# Volume per atom of Y3AlGaIn3N8 (Cm) as a function of share of Y replaced by Sc

We want the share of Y replaced by Sc that brings the volume per atom of Y3AlGaIn3N8 (Cm) to 11.7 Å³. A deviation of up to 0.1 Å³ is accepted. The runs use LDA, in VASP. Runs are only possible at 0, 33.3, 66.7 and 100 %.

The first run is at 0 %. It gives 12.1 Å³. The first setting was the outermost one available. Its value was too high. So the remaining choices all lie on one side. We try 33.3 % next and obtain 11.7 Å³. That is close enough to 11.7 Å³. The search stops after two runs.